The question considered is which of 8 crystals of three elements reaches a formation energy of -0.7624 eV/atom, with a tolerance of 0.1000 eV/atom. The formation energy is computed candidate by candidate, with PBEsol in the unnamed code.

The mean nearest-neighbour distance of each candidate is known from earlier calculations and is listed below.

```
candidate,structure,mean nearest-neighbour distance (Å)
TiNi4Ge3,Im-3m,2.53
Co2AgW,P4/mmm,2.57
ZrTaSi2,R-3m,2.59
Si3GeO8,P-4m2,1.62
Zr3CN2,Immm,2.29
Ge4Te3Se,R3m,2.73
Zr4HfO10,Immm,2.19
HfCu2Si2,I4/mmm,2.40
```

In earlier results for crystals of three elements, the formation energy was mostly higher when the mean nearest-neighbour distance was larger. This tendency is used to select among the candidates.

The search starts with TiNi4Ge3, which gives -0.3106 eV/atom. To bring the result down, a crystal with a smaller mean nearest-neighbour distance is chosen, namely HfCu2Si2 at 2.40 Å, and it yields -0.4432 eV/atom. A linear estimate from the last two results places the target near a mean nearest-neighbour distance of 2.09 Å. The closest remaining candidate is Zr4HfO10, at 2.19 Å, which yields -3.4798 eV/atom. On a straight line through the last two points, the target corresponds to a mean nearest-neighbour distance of approximately 2.38 Å. The nearest remaining crystal, Zr3CN2 (2.29 Å), gives -1.6408 eV/atom. The search ended without a match. Taken together, the results so far and the search rule place the wanted crystal at a mean nearest-neighbour distance between 2.29 Å and 2.40 Å, but none of the untried candidates falls in that range. The closest result was that of HfCu2Si2, at -0.4432 eV/atom.